## As2Se3 (single layer) and its band gap: a scan of share of Se replaced by S

The band gap of As2Se3 (single layer) is calculated at several values of share of Se replaced by S with PBEsol in GPAW 26.7.0, until it reaches 2.35 eV to within 0.02 eV. Before these calculations, the structures had been relaxed using PBE. Runs can be carried out at 0, 33.3, 50, 83.3 and 100 %, and nowhere in between.

A first run at 0 % yields 1.85 eV.

A value below the target from the first run, taken at an end of the range, leaves only one direction open. Next in that direction is 33.3 %, with a result of 1.98 eV.

The last step went the right way but not far enough, so the next run is at 50 %. It gives 2.05 eV.

Continuing in the same direction, the next run at 83.3 % gives 2.25 eV.

A straight line through the last two runs reaches the target at about 100 %. The nearest available setting is 100 %, which gives 2.34 eV.

This meets the target within the tolerance, so the search is complete after five runs.